### Fermi velocity of TaRu (P4/mmm) as a function of biaxial strain in the (001) plane

At which biaxial strain in the (001) plane does the Fermi velocity of TaRu (P4/mmm) come to 4.885 ×10⁵ m/s, within 0.040 ×10⁵ m/s? I used LDA calculations in Quantum ESPRESSO to find out. My runs can be set up at -2, -1, 0, +1 and +2 % and nowhere else.

At −2 %, the first run gives 5.322 ×10⁵ m/s.
The first run was at an extreme setting and gave a value that was too high. Only settings on one side of it remain, so I continued with 0 %, which gives 5.157 ×10⁵ m/s.
The last step went the right way but not far enough, so I ran +1 %, further on. It gives 4.912 ×10⁵ m/s.
I accepted this value, since it lies within the tolerance, and made no further runs.